## Locating a required volume per atom among crystals of space group C2/m

Aim: to find which of 14 crystals of space group C2/m has a volume per atom of 11.7 Å³, within 0.8 Å³. The volume per atom is calculated with r2SCAN in the unnamed plane-wave code, one candidate at a time. Known mean atomic mass of the candidates:

\begin{tabular}{lr}
\hline
candidate & mean atomic mass (u) \\
\hline
ZrGeO4 & 38 \\
GeSnSeS3 & 61 \\
Ti4CoIr7 & 133 \\
Ni3Sn4 & 93 \\
Zn2CdC3N6 & 30 \\
YSc2N3 & 37 \\
VMoSi4 & 43 \\
AgNbO3 & 50 \\
BaCa5 & 56 \\
Ga3Pd7 & 95 \\
Zn2Pb3Te4Se & 134 \\
NaFeO2 & 28 \\
TiTa4Mo & 145 \\
Cd2Sb2O7 & 53 \\
\hline
\end{tabular}

Within crystals of space group C2/m, the mean atomic mass and the volume per atom have so far tended to rise together, those with a higher mean atomic mass mostly having a larger volume per atom. This informs the selection.

The calculation of AgNbO3, as first candidate, yields 16.1 Å³.

The result exceeds the target. The next candidate therefore has a lower mean atomic mass: Zn2CdC3N6 (30 u), which gives 11.4 Å³.

The crystal sought has thus been found, and the search is complete.